Target: a lattice parameter c of 6.694 Å for MgSiO3 (Cmcm), with a tolerance of 0.002 Å. We vary the pressure and calculate each case with PET-OMat-S in UPET 0.3.1. Only 0, 1.5, 3 and 4.5 GPa are possible settings for a run here.

The first run, at 0 GPa, gives 6.723 Å. The current value is too high, and pressure usually shortens the lattice parameters. So the next run uses 1.5 GPa. The result is 6.707 Å. A linear estimate through the last two runs points to about 2.7 GPa. We run the nearest setting, 3 GPa, and obtain 6.693 Å. That is within the tolerance, so the search stops here.